This example shows how to search for the strain along [010] under uniaxial stress that brings the volume per atom of HfTaSi (Amm2) to 17.52 Å³, within 0.01 Å³. Each run is a CHGNet 0.3.0 calculation in the chgnet package. Each calculation has to use one of the settings listed here: -3, -1.5, 0, +1.5 and +3 %.

A first run at 0 % returns 17.49 Å³.

With the value currently too low, we can use the fact that stretching a crystal usually gives it more volume. This points us to +1.5 %, which gives 17.52 Å³.

That falls within the tolerance, and the search is complete.